### Search for the biaxial strain in the (001) plane that gives W2MoSi6 (C222) a target density

The question is at which biaxial strain in the (001) plane the density of W2MoSi6 (C222) reaches 8.39 g/cm³, within 0.02 g/cm³. Calculations with RPBE in VASP 6.6.1 answer it. Runs are possible only at the following settings: -2, -1, 0, +1 and +2 %.

At -2 %, the first run gives 8.74 g/cm³. The current value is too high. It is known that stretching a crystal usually lowers its density. The next setting is chosen on that basis. The run uses -1 %. It gives 8.63 g/cm³. By a straight line through the last two points, the target lies near +1.2 %. +1 % is the nearest setting available. It yields 8.40 g/cm³. The condition is fulfilled. No further runs are needed.